### Finding the biaxial strain in the (001) plane at which ZrO2 (P4_2/mnm) reaches a chosen mean nearest-neighbour distance

We want to find the biaxial strain in the (001) plane at which ZrO2 (P4_2/mnm) has a mean nearest-neighbour distance of 2.092 Å, within 0.002 Å. The runs are done with rigid-ion Morse, using LAMMPS. The calculations are limited to a fixed set of settings, namely -2.25, -1.5, -0.75 and 0 %, and no values in between are available.

The first calculation is done at -2.25 %. It gives 2.057 Å. The value so far is too low. Since stretching a crystal usually moves its atoms apart, the next setting should lie on the side this indicates, and so we take -1.5 %, which gives 2.068 Å. If we draw a straight line through the last two points, it meets the target near +0.14 %. We take 0 %, the closest setting we have, and obtain 2.091 Å. That lies within the tolerance of the target, so the search ends here.